Calculations with PET-OMat-S in UPET 0.3.1 are used to find a strain along [1-100] under uniaxial stress for MnNiO3 (R-3). At that setting, the volume per atom should equal 10.025 Å³ within 0.009 Å³. Only the settings 0, +1.5, +3 and +4.5 % can be computed. Values between them are not available.

The first run, at 0 %, gives 9.901 Å³. So far the result is too low. It is known that stretching a crystal usually gives it more volume. The search therefore moves to +1.5 %. The value there is 9.962 Å³.

The last two runs define a straight line. It meets the target at roughly +3.0 %. The closest setting available is +3 %, with a result of 10.025 Å³. The target of 10.025 Å³ is thus met. The search required three runs.